A target Debye temperature among crystals of three elements

Using MACE-MPA-0 in MACE, we calculate the Debye temperature of 10 crystals of three elements one at a time until one comes to 599.3 K, within 10.0 K.

For each candidate, the mean nearest-neighbour distance is available from previous calculations and is listed below.

| candidate | structure | mean nearest-neighbour distance (Å) |
|---|---|---|
| ScNbO4 | P2_1 | 2.037 |
| TaNbN | P31m | 2.162 |
| Lu2Se2S | P-6m2 | 2.733 |
| Pt3SnTe8 | P-3m1 | 2.753 |
| CoNiMo | I4mm | 2.536 |
| In2SbP | P-4m2 | 2.681 |
| NiPdPt | P3m1 | 2.619 |
| K2TaI6 | Fm-3m | 3.083 |
| CoNi2Pd | C2/m | 2.518 |
| FeCo2Pd | P2_1/m | 2.505 |

Among crystals of three elements, a larger mean nearest-neighbour distance has mostly gone together with a lower Debye temperature in earlier results. This helps us decide which candidate to try.

1. Starting with TaNbN, we get 407.2 K.
2. That is too low, so next comes a crystal with a smaller mean nearest-neighbour distance: ScNbO4, whose mean nearest-neighbour distance is 2.037 Å. It gives 594.3 K.

The value agrees with the target within the tolerance, and the search is complete after two runs.